At which pressure does the volume per atom of RuPbBi2O6 (Pmm2) come to 14.8 Å³, to within 0.1 Å³? This question is addressed through PBEsol calculations carried out in the unnamed code. Calculations can be carried out only at the following settings: 0, 4, 8 and 12 GPa.

The initial run was made at 0 GPa and produced 16.2 Å³. It is established that pressure lowers the volume per atom. Given that the value so far is too high, the next setting to examine is 8 GPa, and its result is 14.2 Å³. On a straight-line estimate through the last two results, the target lies at about 5.6 GPa. The next run was therefore made at 4 GPa, the nearest possible setting, and gave 14.8 Å³. With 14.8 Å³ at 4 GPa, the target has been met, after three runs.